The aim was to find the biaxial strain in the (0001) plane for which Cs6Cl4O (R-3c) has a minimum direct gap of 3.046 eV, to a tolerance of 0.008 eV. Calculations were carried out with HSE06 in VASP. The structures were not relaxed in this step but had already been optimised with PBE. Runs are available at -2, -1, 0, +1 and +2 % and at no other settings.

The first calculation, at 0 %, gave 3.084 eV. The result lies above the target. To establish the trend, a second point was calculated at +2 %, giving 3.006 eV. The last two results, joined by a straight line, point to about +1.0 %. A calculation at the nearest available setting, +1 %, gave 3.043 eV. With this value inside the tolerance, the search was concluded.